## Determination of the biaxial strain in the (0001) plane that yields a prescribed band gap in W2TeSe2S (P3m1)

A sequence of runs with r2SCAN+D3(BJ) in VASP 6.6.1 is carried out to identify the biaxial strain in the (0001) plane at which the band gap of W2TeSe2S (P3m1) equals 0.47 eV within 0.02 eV. The settings considered here are restricted to -0.8, 0, +0.8 and +1.6 %.

At +1.6 %, a value of 0.32 eV is obtained. The first calculation used the setting at one end of the range and gave a value below the target. The search was accordingly restricted to the remaining side, where 0 % yielded 0.62 eV. From a straight line through the two most recent results, the target is expected at about +0.80 %. The run is made at +0.8 %, the nearest available setting, and gives 0.47 eV. The target is thus reached within the tolerance, and the search was completed after three runs.